Electronic permittivity of SiO2 (P4_12_12) tuned by pressure

Goal: an electronic permittivity of 2.691 (within 0.030) for SiO2 (P4_12_12), to be reached by adjusting the pressure. All runs used PBEsol in VASP 6.6.1. Settings available for the runs: 0, 4, 8 and 12 GPa. Nothing in between could be run.

First run at 0 GPa: 2.253. The result of the first run, made at an end of the range of settings, was too low. That left only the settings on one side. 4 GPa was tried next and gave 2.553.

The last step went the right way but not far enough, so the next run was at 12 GPa, further on. It gave 2.805. A linear estimate placed the target at about 8.4 GPa. The run was made at 8 GPa instead, as the nearest possible setting, and gave 2.705. That met the target within the tolerance. The search was closed after four runs.